Among 11 crystals that contain indium, one with a maximum zone-centre phonon frequency without LO shift of 239.60 cm⁻¹ (tolerance 20.00 cm⁻¹) is sought. Each candidate is calculated in turn with PET-OMAD-S in UPET.

Each candidate's bulk modulus, taken from earlier calculations, is listed below.

<table>
<tr><th>candidate</th><th>bulk modulus (GPa)</th></tr>
<tr><td>AlIn3Sb4 (I-42m)</td><td>42.97</td></tr>
<tr><td>Sr2InTlCd4 (R-3m)</td><td>36.24</td></tr>
<tr><td>InPt5P (P4/mmm)</td><td>218.83</td></tr>
<tr><td>CuInS2 (I-42d)</td><td>72.54</td></tr>
<tr><td>AlGaInN3 (Cm)</td><td>165.43</td></tr>
<tr><td>InBAs2 (R3m)</td><td>68.97</td></tr>
<tr><td>Al2In6AsP7 (P3m1)</td><td>65.94</td></tr>
<tr><td>In7BAs8 (Pmm2)</td><td>57.48</td></tr>
<tr><td>Ba2TaInO6 (P4/mmm)</td><td>144.83</td></tr>
<tr><td>AlIn4Sb5 (Imm2)</td><td>41.17</td></tr>
<tr><td>GaIn4N5 (Imm2)</td><td>137.30</td></tr>
</table>

The choice is guided by earlier results for crystals that contain indium: a higher bulk modulus mostly means a higher maximum zone-centre phonon frequency without LO shift. The first candidate is In7BAs8, with a maximum zone-centre phonon frequency without LO shift of 534.81 cm⁻¹. To come down, the search turns to a lower bulk modulus: Sr2InTlCd4 (bulk modulus 36.24 GPa) yields 137.24 cm⁻¹. A linear estimate places the target near a bulk modulus of 41.71 GPa. Of the remaining candidates, AlIn4Sb5 (41.17 GPa) is closest and yields 294.70 cm⁻¹. The search closes without a find. Between 36.24 GPa and 41.17 GPa, where the results and the guiding rule put the bulk modulus of the wanted crystal, there is no untried candidate. Of all results, the one for AlIn4Sb5 came closest, at 294.70 cm⁻¹.